### Si2GeN4 (P2_1/m): minimum direct gap against biaxial strain in the (100) plane

We look for the biaxial strain in the (100) plane at which Si2GeN4 (P2_1/m) has a minimum direct gap of 5.82 eV. A deviation of up to 0.01 eV is accepted. Each run is a PBE0@PBE calculation with GPAW 26.7.0. All calculations start from structures relaxed with PBE. Runs can be done at -0.5, 0, +0.5 and +1 % and nowhere else. Any answer has to come from one of these settings.

The first run, at 0 %, gives 5.90 eV.

We are above the target. With one point the direction is unclear, so the next run is at −0.5 %. It yields 5.97 eV.

From a linear estimate, the target lies at about +0.57 %. We pick +0.5 %, the nearest available setting, and get 5.82 eV.

This value is close enough to the target of 5.82 eV. The search took three runs.